# Candidates from crystals of three elements with a target minimum direct gap

The aim is to find, among 16 crystals of three elements, one with a minimum direct gap of 2.87 eV, within 0.20 eV. Candidates are calculated one by one with PBEsol in GPAW 26.7.0. Geometries were taken from a prior relaxation with PBE. For all candidates, the mean atomic mass is known beforehand:

<table>
<tr><th>candidate</th><th>structure</th><th>mean atomic mass (u)</th></tr>
<tr><td>LiCuO</td><td>I4/mmm</td><td>28.8</td></tr>
<tr><td>Na3HF2</td><td>C2/m</td><td>18.0</td></tr>
<tr><td>GaIn2N3</td><td>Cmc2_1</td><td>56.9</td></tr>
<tr><td>LiInTe2</td><td>I-42d</td><td>94.2</td></tr>
<tr><td>Pb3Te2S</td><td>P-3m1</td><td>151.5</td></tr>
<tr><td>LiTaS3</td><td>R3c</td><td>56.8</td></tr>
<tr><td>TiSiSe4</td><td>P2</td><td>65.3</td></tr>
<tr><td>PbTiO3</td><td>Amm2</td><td>60.6</td></tr>
<tr><td>MgHgSe2</td><td>R3m</td><td>95.7</td></tr>
<tr><td>Hf5SiN8</td><td>I-4</td><td>73.8</td></tr>
<tr><td>LiNbO3</td><td>Pnma</td><td>29.6</td></tr>
<tr><td>CsMgBr3</td><td>P6_3/mmc</td><td>79.4</td></tr>
<tr><td>ZnSO4</td><td>F-43m</td><td>26.9</td></tr>
<tr><td>GeSnO4</td><td>Pmmm</td><td>42.6</td></tr>
<tr><td>ZrTiO4</td><td>I4_1/amd</td><td>33.8</td></tr>
<tr><td>NaLiO</td><td>half-Heusler</td><td>15.3</td></tr>
</table>

The choice follows a trend seen in earlier results for crystals of three elements: where the mean atomic mass is higher, the minimum direct gap is mostly smaller. The first candidate is Pb3Te2S, with a calculated minimum direct gap of 0.61 eV. To bring the value up, MgHgSe2 is taken next, with a lower mean atomic mass of 95.7 u. It gives 0.21 eV. The result for MgHgSe2 lies further from the target, although the mean atomic mass suggested otherwise. The search continues with this in mind. To bring the value up, LiNbO3 is taken next, with a lower mean atomic mass of 29.6 u. It gives 2.16 eV. The result falls short of the target. Next is a crystal with a lower mean atomic mass, NaLiO (15.3 u), which gives 2.84 eV. This is the crystal sought, and the search ends.